We search 14 crystals that contain sulfur for a minimum direct gap of 3.1 eV within 0.1 eV, running TASK in GPAW 26.7.0 on one candidate after another. These calculations use structures previously relaxed with PBEsol. We have the mean atomic mass for all candidates in advance, as listed here.

| candidate | structure | mean atomic mass (u) |
|---|---|---|
| Cd2TeS | P-4m2 | 96.1 |
| ZnS | zinc blende | 48.7 |
| CdS | wurtzite | 72.2 |
| Hg2SeS | P3m1 | 128.1 |
| Zn2Cd2SeS3 | P3m1 | 66.3 |
| MgCdSeS | P3m1 | 61.9 |
| Te8S | C2 | 117.0 |
| Pb2SeS | P3m1 | 131.4 |
| VCu3S4 | P-43m | 46.2 |
| BeCd2SeS2 | Imm2 | 62.8 |
| Ga2AgAuS4 | P222_1 | 71.6 |
| CdSnSeS | R3m | 85.5 |
| AgHS | Pmc2_1 | 47.0 |
| Ga2CdS4 | I-4 | 54.3 |

Within crystals that contain sulfur, a higher mean atomic mass mostly means a smaller minimum direct gap, as earlier results show. This trend steers the selection. Starting with MgCdSeS, we obtain 3.3 eV. Too high. The next choice is Zn2Cd2SeS3, with a higher mean atomic mass of 66.3 u, and it returns 2.7 eV. The result falls short of the target. We move to a lower mean atomic mass and take BeCd2SeS2 (62.8 u), which yields 3.1 eV. The result lies within the tolerance, so this is the crystal we look for, found after three runs.